One candidate at a time, the electron mean free path at 300 K of 8 crystals with the bcc structure is calculated with PBEsol in the unnamed plane-wave code until one comes to 9 nm, within 1 nm.

Candidates and their Drude plasma energy, from prior calculations:

| candidate | Drude plasma energy (eV) |
|---|---|
| Nb | 9.383 |
| Li | 6.710 |
| Rb | 3.798 |
| K | 4.224 |
| W | 7.818 |
| Mo | 8.844 |
| Ta | 9.107 |
| Na | 6.024 |

The choice follows a trend seen in earlier results for crystals with the bcc structure: where the Drude plasma energy is higher, the electron mean free path at 300 K is mostly shorter.

1. For Na, the first candidate, the electron mean free path at 300 K comes out as 39 nm.
2. The value is above the target, so Nb comes next. Its Drude plasma energy, 9.383 eV, is higher, and its result is 3 nm.
3. A linear estimate from the last two results gives a Drude plasma energy of about 8.823 eV. The closest remaining candidate is Mo (8.844 eV), which yields 13 nm.
4. The straight line through the last two results reaches the target at a Drude plasma energy of about 9.060 eV, and Ta (9.107 eV) is closest among those left. It gives 4 nm.

The search stops here with no match. For the Drude plasma energy, the results so far and the search rule give a range of 8.844 eV to 9.107 eV, which contains no untried candidate. In total, four runs were made, and the closest was Mo with 13 nm.